Among 8 films with (001) faces that contain oxygen, one with an electron affinity of 3.71 eV (tolerance 0.10 eV) is sought. Each candidate is calculated separately, LDA in GPAW. Structures were relaxed beforehand with PBEsol.

The candidates and their band gaps, as found in earlier calculations, are as follows.

| candidate | crystal structure | film | band gap (eV) |
|---|---|---|---|
| ZrO2(001) | – | 8 Å, O at the surface | 3.8 |
| NaLaO2(001) | I4_1/amd | 14.2 Å | 2.1 |
| MgZnO2(001) | – | 12 Å, Zn at the surface | 1.2 |
| Zr3Se2O4(001) | – | 8 Å, Se at the surface | 0.7 |
| Zr3S2O4(001) | – | 8 Å, S at the surface | 1.4 |
| ScTaO4(001) | P2/c | 10.2 Å | 3.2 |
| SnO2(001) | P4_2/mnm | 8.0 Å | 0.5 |
| HfO2(001) | rutile | 9.6 Å | 3.9 |

In earlier results for films with (001) faces that contain oxygen, band gap and electron affinity mostly move in opposite directions: a larger band gap goes with a smaller electron affinity. The next candidate is chosen on that basis. Zr3S2O4(001) is calculated first and gives 5.48 eV. Above target. Next is ScTaO4(001), with a larger band gap of 3.2 eV: 3.82 eV. The result is too high. Moving to a larger band gap, ZrO2(001) at 3.8 eV gives 3.70 eV. This crystal meets the target within the tolerance. The search stops here.